Calculations with r2SCAN in VASP are used to find the strain along [0001] under uniaxial stress that brings the transverse strain of NaYbS2 (R-3m) to 0.164 % within 0.030 %. Only the following settings can be evaluated: -2, -1, +1 and +2 %.

The starting point is +1 %. The result there is −0.174 %. With the result too low, the next setting is chosen on the side indicated by physics: a crystal that is stretched in one direction usually shrinks across it. The run at −1 % returns 0.178 %. The result is close enough to the target, and the search stops after two runs. By interpolation between the runs, a value of exactly 0.164 % corresponds to about −0.92 %.